# Search over pressure for a target lattice parameter a in Ga4GeO8 (C2/m)

The question addressed here is what pressure gives Ga4GeO8 (C2/m) a lattice parameter a of 11.97 Å, within 0.03 Å. It is answered by a sequence of GFN1-xTB calculations in tblite 0.8.0. Calculations are available only at the following settings: 0, 3, 6 and 12 GPa.

At 0 GPa, the initial calculation yields 12.64 Å.
So far the result is too high. It is known that pressure usually shortens the lattice parameters. The search therefore moves to 6 GPa, which yields 12.28 Å.
From the last two runs, a linear estimate puts the target at about 11.2 GPa. Of the settings available, 12 GPa lies closest, and there the result is 11.98 Å.
The result is within the tolerance, so no further run is needed. In total, three runs were made.